At which pressure does the maximum zone-centre phonon frequency without LO shift of SrCdF4 (R-3m) come to 366.2 cm⁻¹? The answer is found by calculations with PBEsol in Quantum ESPRESSO. A deviation of up to 3.0 cm⁻¹ is accepted. Calculations are restricted to the settings 0, 4, 8 and 12 GPa.

The starting setting is 0 GPa. The calculated value there is 330.6 cm⁻¹. The first run used the setting at one end of the range, and its value is too low. Only settings on one side of it remain. The next run uses 4 GPa. It gives 349.7 cm⁻¹.

The last two results define a straight line. This line meets the target at about 7.5 GPa. The next run uses the nearest setting, 8 GPa, and gives 366.9 cm⁻¹. This meets the tolerance. The workflow ends the search.